Aim: find the biaxial strain in its plane at which GaSe (single layer) has a mean nearest-neighbour distance of 2.457 Å, within 0.001 Å. Calculations with PBEsol in Quantum ESPRESSO 7.5. Only the following settings are open for runs: 0, +1, +2 and +4 %.

Starting at +4 %, the result is 2.471 Å.

Value too high at this point. Because stretching a crystal usually moves its atoms apart, the correction points toward +2 %. Run at +2 %: 2.458 Å. The target was 2.457 Å, and this result is within tolerance. Done.